Screening crystals that contain tantalum for a set density of states near the Fermi level

The task: find, among 8 crystals that contain tantalum, a crystal whose density of states near the Fermi level comes within 0.020 states/eV per atom of 0.728 states/eV per atom. FLEUR computes one candidate after the other with PBE. The atomic positions and cell shapes are relaxed beforehand with r2SCAN.

The search can draw on the mean atomic mass, known for all candidates and listed below.

| candidate | mean atomic mass (u) |
|---|---|
| TaSiC (P3_212) | 74 |
| Ta3Au (Pm-3n) | 185 |
| ZrTaSi2 (Pmmm) | 82 |
| HfTaWC (P-6m2) | 139 |
| TaNbWC3 (P3m1) | 82 |
| TaNb2AlW4 (P4/mmm) | 141 |
| TaW2N3 (Cm) | 98 |
| TaSiC2 (P3m1) | 58 |

The search draws on a trend in earlier results for crystals that contain tantalum. Those with a higher mean atomic mass mostly show a higher density of states near the Fermi level.

First up is TaSiC, yielding 0.333 states/eV per atom. To raise the value, we try HfTaWC, with a mean atomic mass of 139 u, which is higher. It returns 0.868 states/eV per atom. To bring the value down, we try TaW2N3, with a mean atomic mass of 98 u, which is lower. It returns 0.436 states/eV per atom. After three runs, the search ends without a match. The results so far and the rule that guides the search put the mean atomic mass of the wanted crystal between 98 u and 139 u, yet none of the untried candidates falls in that range. The closest result belongs to HfTaWC, at 0.868 states/eV per atom.